Finding the biaxial strain in the (100) plane that sets the volume per atom of Fe2CoNi5 (Pmmm)

We look for the biaxial strain in the (100) plane at which Fe2CoNi5 (Pmmm) has a volume per atom of 10.448 Å³, within 0.010 Å³. The runs use PBEsol in the unnamed code. The search is limited to -2.4, -1.6, -0.8 and 0 %. Runs at other settings are not possible.

At 0 %, the first run gives 10.595 Å³. Because stretching a crystal usually gives it more volume, a result that is too high calls for a move toward -0.8 %. That run gives 10.521 Å³. A straight line through the last two runs reaches the target near -1.59 %. The closest available setting is -1.6 %, which gives 10.446 Å³. This is within the tolerance, so the search ends.

The table below lists all runs in the order they were made.

```
strain (%)  volume per atom (Å³)
0                         10.595
-0.8                      10.521
-1.6                      10.446
```